Finding the biaxial strain in the (110) plane that gives LiMg6InO8 (P4/mmm) its wanted volume per atom

The task: find the biaxial strain in the (110) plane that gives LiMg6InO8 (P4/mmm) a volume per atom of 10.243 Å³, within 0.020 Å³. We use MACE-MPA-0 in MACE. Only the settings -0.75, 0, +0.75 and +1.5 % are available for a run, and the search stays within them.

At 0 %, the first calculation yields 10.117 Å³. The current result is too low. Since stretching a crystal usually gives it more volume, the next run moves to +0.75 %, which gives 10.232 Å³. This meets the target of 10.243 Å³ within the tolerance, after two runs in total.